Here we search among 11 crystals of space group P4/mmm for a crystal with a longitudinal speed of sound of 2.29 km/s, give or take 0.20 km/s. Each candidate is calculated separately with MACE-MPA-0 in MACE 0.3.16. The mean nearest-neighbour distance of each candidate is already known from earlier calculations, and the table below lists it.

```
candidate   mean nearest-neighbour distance (Å)
Sc3AuRu2                                 2.7876
CsPbBr2Cl                                3.1802
Sr2TiSnO6                                2.1516
TiAlPt2                                  2.6665
Ba2SrHf3O9                               2.2562
TiNiSi4                                  2.3994
Zn2SO                                    2.3273
Rb6BiAs                                  3.7803
Ba2TaSbO6                                2.2445
Ni6PtSn                                  2.5881
YPbPO                                    2.6552
```

To choose among the candidates, we rely on earlier results for crystals of space group P4/mmm. In those, a larger mean nearest-neighbour distance has mostly been accompanied by a lower longitudinal speed of sound. For Ba2SrHf3O9, the first candidate, the result is 6.07 km/s. The result is too high. Following our rule, we turn to CsPbBr2Cl, which has a larger mean nearest-neighbour distance of 3.1802 Å, and obtain 2.74 km/s. This is too high, so we next try a crystal with a larger mean nearest-neighbour distance: Rb6BiAs, whose mean nearest-neighbour distance is 3.7803 Å. It gives 2.20 km/s. Since this result falls within the tolerance, we have found the crystal that matches 2.29 km/s, after three runs.